## Tuning the energy above the undeformed crystal of WS2 (P6_3/mmc) through the uniaxial strain along z

The energy above the undeformed crystal of WS2 (P6_3/mmc) should come to 0.8 meV/atom, within 0.2 meV/atom. The question is which uniaxial strain along z achieves this, and PBEsol calculations in the unnamed code settle it. Runs were possible at a fixed set of values, namely -3, -2.4, -1.8, -1.2 and -0.6 %.

At -2.4 %, the first calculation yields 3.4 meV/atom. So far the value is too high. Physics tells us that the energy rises as the crystal is deformed further. That points the search toward -1.8 %. The run there gives 1.9 meV/atom.

The value moved toward the target but did not reach it. The next run, at -1.2 %, goes further. It gives 0.8 meV/atom. The value falls within the tolerance. With three runs, the search is complete.

The table below lists every run described above, in the order in which it was made.

```json
[
  {"strain (%)": -2.4, "energy above the undeformed crystal (meV/atom)": 3.4},
  {"strain (%)": -1.8, "energy above the undeformed crystal (meV/atom)": 1.9},
  {"strain (%)": -1.2, "energy above the undeformed crystal (meV/atom)": 0.8}
]
```